The question is which biaxial strain in the (0001) plane brings the maximum zone-centre phonon frequency without LO shift of Ga4TeSe3 (P3m1) to 307.6 cm⁻¹ within 0.6 cm⁻¹. It is answered by runs with PET-MAD-S 1.6+D3(BJ) in UPET 0.3.1. The available settings are limited to -3, -2, -1 and 0 %.

The search starts at 0 %. The result is 303.5 cm⁻¹. The first run used a setting at one end of the range. Its value was too low. Only settings on one side remain. The next run uses -2 %. It gives 311.3 cm⁻¹. A linear estimate from the last two runs puts the target at about -1.1 %. The closest setting on offer is -1 %. It gives 307.4 cm⁻¹. This matches the target of 307.6 cm⁻¹ within the tolerance. The search stops here.